The aim of this search is to find which of 10 crystals of three elements has a band gap of 2.8 eV, within 0.1 eV. The band gap is calculated for one candidate at a time with rMS-RPBEl in VASP. Structural relaxation had been carried out in advance with r2SCAN, and the resulting geometries were used as given. Each candidate's mean atomic mass, known beforehand, is given in the following table.

```
candidate     structure  mean atomic mass (u)
AgAuSn2            Pnnm                135.56
AlGa4Sb5            R3m                 91.47
MgTa2O6            Cmmm                 53.58
Pd5Pt3Mo4            C2                125.10
Al6AsN5            P31m                 25.57
AgAuSn8            P2/c                125.45
Ag3AsS4           I-42m                 65.85
Ta2RuOs            Imm2                163.30
Ta4Ru3Os             C2                152.16
LaNiBi     half-Heusler                135.53
```

Among crystals of three elements, earlier results indicate that a higher mean atomic mass mostly goes with a smaller band gap. The selection of candidates is guided accordingly. The first candidate is Al6AsN5, whose band gap comes out as 3.2 eV. As the value is too high, the search moved to a higher mean atomic mass, taking MgTa2O6 (53.58 u). The outcome was 2.8 eV. The result matches the target of 2.8 eV, so this is the crystal that was looked for.